**Finding the biaxial strain in the (001) plane that gives GaIn3P4 (P-43m) a chosen density**

At which biaxial strain in the (001) plane does the density of GaIn3P4 (P-43m) reach 4.70 g/cm³, within 0.01 g/cm³? We answer this with PBEsol calculations in VASP. The setting must come from the list -3, -2, -1 and 0 %, as these are the only values at which a run is possible.

A first calculation at -2 % returns 4.75 g/cm³.

So far the value is too high. Given that stretching a crystal usually lowers its density, the search turns to 0 %, where the calculation yields 4.66 g/cm³.

A straight line through the last two runs reaches the target at about -0.9 %. The nearest available setting is -1 %, and it gives 4.70 g/cm³.

The result is close enough to the target of 4.70 g/cm³, so no further run is needed.